Using VASP 6.6.1 with PBEsol, I went through 11 crystals of space group R3 one at a time to find one with a band gap of 2.71 eV, within 0.10 eV. For each candidate, the mean nearest-neighbour distance from earlier calculations is as follows.

| candidate | mean nearest-neighbour distance (Å) |
|---|---|
| V2MnGaO6 | 1.9342 |
| GaFe2BiO6 | 1.9663 |
| ScAl2Ga5O12 | 1.9166 |
| MnFeBi2O6 | 2.0225 |
| TiV2RuO6 | 1.9536 |
| Co3PdSi4 | 2.3310 |
| NiSiBi2O6 | 1.9403 |
| Li7TaO6 | 1.9193 |
| Al3BiO6 | 1.9258 |
| ScAl2GaSe6 | 2.5398 |
| ZnIn2SnO6 | 2.0579 |

For crystals of space group R3, previous results show the band gap is mostly smaller where the mean nearest-neighbour distance is larger. We use this to pick the next candidate.

1. The first run is for ZnIn2SnO6: 1.13 eV.
2. That's too low, so next is a crystal with a smaller mean nearest-neighbour distance: ScAl2Ga5O12, at 1.9166 Å. It gives 3.47 eV.
3. The last two results, joined by a straight line, point to a mean nearest-neighbour distance of about 1.9625 Å. Among the candidates left, GaFe2BiO6 is nearest, with 1.9663 Å, and gives 0.00 eV.
4. A straight line through the last two results puts the target at a mean nearest-neighbour distance of about 1.9275 Å. Among the remaining candidates, Al3BiO6 comes nearest, at 1.9258 Å. It gives 2.65 eV.

That matches the target of 2.71 eV, and the search is done after four runs.